Volume per atom of CsPbBr3 (Pnma) as a function of share of Cs replaced by Rb

The question is which share of Cs replaced by Rb brings the volume per atom of CsPbBr3 (Pnma) to 36.59 Å³, with a tolerance of 0.10 Å³. It is answered with PBEsol calculations in Quantum ESPRESSO 7.5. Only the following settings can be computed: 0, 25, 50, 75 and 100 %.

A first run at 25 % yields 36.10 Å³.
Too low so far. To find out which way to go, a second run is made at 75 %, with the result 35.11 Å³.
The linear estimate from the last two runs is about 0 %. The closest setting that can be run is 0 %, and it gives 36.60 Å³.
This run is within the tolerance. No further settings are tried.